Among 10 crystals of space group C2/m that contain tellurium, the one with a density of 6.0 g/cm³, within 0.1 g/cm³, is sought. The density is calculated for one candidate at a time with PBE in VASP. The candidates are listed below together with their mean atomic masses, which are known in advance.

```
candidate	mean atomic mass (u)
NaTe2	92.73
TiTe2	101.02
MoTe2	117.05
SrIn2Te2S2	90.94
Hf3SnTe8	139.58
Ti2TeS	63.85
Sc2GeTe4	96.13
Zr2NbTe4	112.25
AsTe2	110.04
GeSn2Te4	117.21
```

Among crystals of space group C2/m that contain tellurium, earlier results indicate that the density is mostly higher where the mean atomic mass is higher. This trend was used in selecting candidates.

1. The search is started with Ti2TeS, which gives 4.6 g/cm³.
2. Since the value is too low, the search moves to a higher mean atomic mass. For NaTe2, with 92.73 u, 4.5 g/cm³ is obtained.
3. Contrary to the expected trend, the value for NaTe2 lies further from the target. This shows that the mean atomic mass is not the only relevant factor, and further candidates are calculated. With the result below the target, MoTe2 is selected next for its higher mean atomic mass of 117.05 u. This yields 7.0 g/cm³.
4. Assuming a linear relation between the last two points, the target corresponds to a mean atomic mass of roughly 107.32 u. Among the candidates left, AsTe2 is closest at 110.04 u, and it yields 6.4 g/cm³.
5. The straight line through the latest two results reaches the target near a mean atomic mass of 105.37 u. TiTe2, whose mean atomic mass of 101.02 u is the closest of the remaining candidates, is calculated next and gives 6.0 g/cm³.

The search ends with TiTe2, for which 6.0 g/cm³ is obtained, meeting the target of 6.0 g/cm³.